The uniaxial stress of Ti (P6/mmm) depends on the strain along [1-100] under uniaxial stress. We seek the setting that gives 2.5 GPa, within 0.5 GPa, using calculations with HSE06 in the unnamed code. The search is restricted to the settings at which runs can be performed, namely -2.4, -1.2, +1.2 and +2.4 %.

Starting at +2.4 %, we obtain 4.4 GPa. As the value found so far is too high and more stretching needs more tensile stress, the search continues with +1.2 %. The result at this setting is 2.2 GPa. This value is close enough to 2.5 GPa, and the search is complete after two runs. Interpolated between the runs, the setting for exactly 2.5 GPa is about +1.36 %.